**Selecting from crystals of two elements by density**

The task is to find, among 12 crystals of two elements, the one with a density of 8.755 g/cm³ within 0.500 g/cm³. Calculations with PET-OMAD-S in UPET 0.3.1 treat the candidates one by one. For every candidate, the mean atomic mass is already known and appears in the table.

```
candidate     structure  mean atomic mass (u)
In2Cd      antifluorite                 114.0
BaPt5            P6/mmm                 185.5
BaAl4              Fmmm                  49.1
AgW3               P2/m                 164.8
Si5Ge                Cm                  35.5
Ta3Ru             Fm-3m                 161.0
NbMo               Cmmm                  94.4
SiO2               Fddd                  20.0
Ag3Sb              Pmmn                 111.3
PtS2               Pa-3                  86.4
BiSb3               R3m                 143.6
Zn2Pb      antifluorite                 112.7
```

Earlier results for crystals of two elements show that those with a higher mean atomic mass mostly have a higher density. This guides the choice of candidates.

The search starts with AgW3, whose density comes out at 17.244 g/cm³. The value is too high, so PtS2, with a lower mean atomic mass of 86.4 u, comes next and gives 8.779 g/cm³. This matches the target of 8.755 g/cm³, and the search ends after two runs.